Choosing the biaxial strain in the (110) plane that gives CdGeP2 (I-42d) a wanted reflectance at 589 nm

For CdGeP2 (I-42d), where does the reflectance at 589 nm hit 35.0 %, to within 0.1 %, as we vary the biaxial strain in the (110) plane? We find out with r2SCAN (shifted to the DD-r2SCANH gap) in VASP. What we have to work with is a fixed set of settings, namely 0, +0.8, +1.6 and +2.4 %.

Our opening run at 0 % yields 33.9 %. An extreme setting was tried first, and its value is too low. The search therefore moves to the remaining side, starting with +1.6 %, which yields 35.1 %.

That meets the target. At +1.6 % we have 35.1 %, and it took two runs to get there. Exactly 35.0 % would come at about +1.467 %, interpolating between the runs.